For Ge9Sn (Imm2) we search for the pressure that gives a lattice parameter c of 5.6673 Å within 0.0080 Å. Each run is a PBEsol calculation in GPAW. The setup allows runs at 0, 2, 4 and 6 GPa and at nothing in between.

At 2 GPa the result is 5.7136 Å.

The value so far is too high. Since pressure usually shortens the lattice parameters, the next setting to try is 4 GPa, which gives 5.6635 Å.

That is within the tolerance, so the search ends here.

For exactly 5.6673 Å, interpolation between the runs gives about 3.85 GPa.